The task was to set the biaxial strain in the (0001) plane so that Mn3Ni3SbP2 (P-6) had a volume per atom of 12.673 Å³, within 0.020 Å³. Calculations with PBE in the unnamed plane-wave code answered it. The answer had to come from runs at -1.2, 0, +1.2 and +2.4 %. Those were the only settings allowed.

First we tried +2.4 %. That gave 12.917 Å³. The current value was too high. The next step followed from the fact that stretching a crystal usually gives it more volume. We chose 0 %. It gave 12.739 Å³.

A straight line through the last two runs reached the target at about −0.9 %. The nearest available setting was −1.2 %. It gave 12.622 Å³. The target of 12.673 Å³ fell between the results for −1.2 % and 0 %. These were neighbours among the settings. Neither came within the tolerance. The search found no setting. The nearest result was 12.622 Å³, for −1.2 %. A linear estimate put the target at about −0.7 %.